Finding a crystal with a target change in volume per atom among sulfur-doped crystals

Which of 11 sulfur-doped crystals has a change in volume per atom of 4.05 %, within 0.20 %? We calculate the change in volume per atom one candidate at a time with PET-OMat-S in UPET.

The table lists the distance to the site's neighbours for each candidate, taken from earlier calculations.

```
candidate   crystal structure                                                              defect  mean distance to neighbours (Å)
AlIn2Sb2As               P3m1                                           S-doped, cell of 24 atoms                             2.66
Cs2Rb2PCl                R-3m                                           S-doped, cell of 24 atoms                             3.57
Al3InAs2P2                 Pm  S-doped, +2.4% biaxial strain in the (001) plane, cell of 32 atoms                             2.58
CsBr                   I4/mmm  S-doped, −1.5% biaxial strain in the (001) plane, cell of 32 atoms                             3.51
B3PN2                      Cm                                           S-doped, cell of 36 atoms                             1.91
GaAgSe2                 I-42d                                           S-doped, cell of 40 atoms                             2.45
Ca2TeSe                P4/mmm                                           S-doped, cell of 32 atoms                             3.02
Ti2CrCN2                P-3m1                                           S-doped, cell of 24 atoms                             2.34
Ga3AsP2                  P3m1                                           S-doped, cell of 24 atoms                             2.50
InBF4                    Pnma                                           S-doped, cell of 24 atoms                             1.95
Ga2PN                    P3m1                                           S-doped, cell of 36 atoms                             2.47
```

Earlier results for sulfur-doped crystals show that those with a larger distance to the site's neighbours mostly have a smaller change in volume per atom. This guides the choice of candidates. Starting with S-doped InBF4, we obtain 5.80 %. Since the value is above the target, we turn to S-doped Ti2CrCN2, with a larger distance to the site's neighbours of 2.34 Å. It returns 3.96 %. That meets the target of 4.05 % within the tolerance. The search ends here, after two runs.